I looked for one of 11 films that contain niobium with a work function of 3.153 eV within 0.050 eV, calculating the candidates one by one with PBE in GPAW. The table below gives the mean nearest-neighbour distance for each candidate, taken from earlier calculations.

| candidate | crystal structure | film | mean nearest-neighbour distance (Å) |
|---|---|---|---|
| NaNbS2(10-10) | P6_3/mmc | 11.8 Å | 2.55 |
| Nb2C(11-20) | CdI2 type | 4.7 Å | 2.10 |
| NbP(110) | I4_1md | 5.9 Å | 2.47 |
| Ti2Nb4C3(10-10) | – | 8 Å, Ti at the surface | 2.13 |
| Sc2Nb3C5(001) | – | 11 Å, Sc at the surface | 2.18 |
| Nb2V3B5(110) | – | 8 Å, Nb at the surface | 2.14 |
| NbSi2(0001) | – | 13 Å, Nb at the surface | 2.58 |
| Ta3Nb2C5(11-20) | – | 8 Å, Nb at the surface | 2.15 |
| NbMnAs2(10-10) | P-3m1 | 12.4 Å | 2.52 |
| TaNb5P6(010) | Imm2 | 5.0 Å | 2.46 |
| Nb2BP(11-20) | P6_3/mmc | 6.7 Å | 2.28 |

Past results for films that contain niobium show the mean nearest-neighbour distance and work function rising together for the most part, with a larger mean nearest-neighbour distance generally meaning a larger work function. That shaped the order of the search.

For Sc2Nb3C5(001), the first candidate, the work function came out as 3.274 eV. Being above the target, this pointed towards a smaller mean nearest-neighbour distance, so I took Ti2Nb4C3(10-10) next, with a mean nearest-neighbour distance of 2.13 Å, and got 3.120 eV. This crystal fits the target, so no further candidates needed checking.